We search 13 crystals of two elements for one with a density of 12.077 g/cm³, within 0.500 g/cm³. Each candidate is calculated in turn with vdW-DF-C09 in SIESTA 5.4.2.

Below, each candidate is shown with its mean atomic mass, which is known beforehand.

| candidate | structure | mean atomic mass (u) |
|---|---|---|
| CoCu | Cmmm | 61.2 |
| AlN | P-6m2 | 20.5 |
| GeO2 | rutile | 34.9 |
| CoTe2 | CdI2 type | 104.7 |
| LiCl | rock salt | 21.2 |
| ScGa3 | Cu3Au type | 63.5 |
| InN | wurtzite | 64.4 |
| RuW | WC type | 142.5 |
| VAu3 | Cu3Au type | 160.5 |
| Ga2Se3 | R-3m | 75.3 |
| ZnO | zinc blende | 40.7 |
| HfNi2 | cubic Laves | 98.6 |
| PdBi | NiAs type | 157.7 |

In earlier results for crystals of two elements, a higher mean atomic mass usually came with a higher density. The search makes use of this.

1. First we calculate CoCu and obtain 9.238 g/cm³.
2. Too low, so we pick a higher mean atomic mass. For HfNi2, with 98.6 u, we get 12.405 g/cm³.

This is the crystal we were after, which ends the search after two runs.